# Identifying a crystal with a chosen formation energy among crystals of space group P2

Which of 12 crystals of space group P2 has a formation energy of −0.744 eV/atom, within 0.100 eV/atom? We calculate the formation energy one candidate at a time with PBE in the unnamed plane-wave code.

Each candidate's mean atomic mass, known in advance, is given in the table.

| candidate | mean atomic mass (u) |
|---|---|
| Y2Sc2AlIn3N8 | 47 |
| GeSnBi2Sb2S8 | 79 |
| GeSnBi2Sb2Te8 | 134 |
| In3Ag5O4 | 79 |
| YScNb2O8 | 37 |
| In3Cu5O4 | 61 |
| Na5In3O4 | 44 |
| TaNbVSi6 | 55 |
| Ta4SbAs3O16 | 55 |
| GeSnBi2Sb2Se8 | 106 |
| SnBiSbTe4 | 137 |
| ZrHfTi2O8 | 41 |

The choice of the next candidate follows a trend seen in earlier results for crystals of space group P2: a higher mean atomic mass mostly accompanies a higher formation energy.

The first candidate is TaNbVSi6, with a formation energy of −0.490 eV/atom.

The result exceeds the target. We turn to Y2Sc2AlIn3N8, whose mean atomic mass is lower at 47 u, and obtain −0.808 eV/atom.

After two runs, this crystal is identified as the one sought.